Adjusting the biaxial strain in the (0001) plane to set the mean nearest-neighbour distance of Ti2TaSiC2 (P6_3mc)

We determine, through calculations with MACE-MPA-0 in MACE, the biaxial strain in the (0001) plane at which the mean nearest-neighbour distance of Ti2TaSiC2 (P6_3mc) equals 2.242 Å within 0.001 Å. Because the runs could be performed only at 0, +0.75, +1.5 and +2.25 %, the search for the wanted value is restricted to these settings.

At +1.5 %, the initial run gives 2.237 Å.

The value so far was too low. Because stretching a crystal usually moves its atoms apart, the next run used +2.25 %, which gave 2.241 Å.

With 2.241 Å at +2.25 %, the target of 2.242 Å is met, and the search ends after two runs.